## Finding a crystal with a target band gap among crystals of space group Cm

Which of the 13 crystals of space group Cm has a band gap within 0.20 eV of 4.72 eV? I calculated the candidates in turn with LAK, using VASP 6.6.1. These values refer to structures relaxed beforehand with PBE. For guidance, the table gives the known mean atomic mass of every candidate.

```
candidate   mean atomic mass (u)
Al4SbAs2P                   51.3
Y2GeSnO7                    43.7
LuIn3O6                     61.5
TaSi3Ge2C2                  54.3
Ge13C3                      61.3
Al2GaN3                     27.6
Al5GaN6                     24.1
SiGeN2O                     28.9
ScAlGaInO6                  35.2
Zn3Cd5Se8                   86.9
MgZn2O3                     33.8
ZrHfTi2Si8                  49.2
Al2CuAg                     56.3
```

The choice of the next candidate is guided by earlier results for crystals of space group Cm, in which a higher mean atomic mass mostly coincided with a smaller band gap. For the first candidate, LuIn3O6, the band gap comes out as 2.24 eV. That is too low, so the next candidate should have a lower mean atomic mass: ScAlGaInO6, at 35.2 u. It gave 3.64 eV. Too low, so Al2GaN3 was next, as its mean atomic mass of 27.6 u is lower. The result was 4.08 eV. The value is too low. Moving to a lower mean atomic mass, the next candidate was Al5GaN6, with 24.1 u, and it gave 4.62 eV. This is the crystal in question, and the search ends after four runs.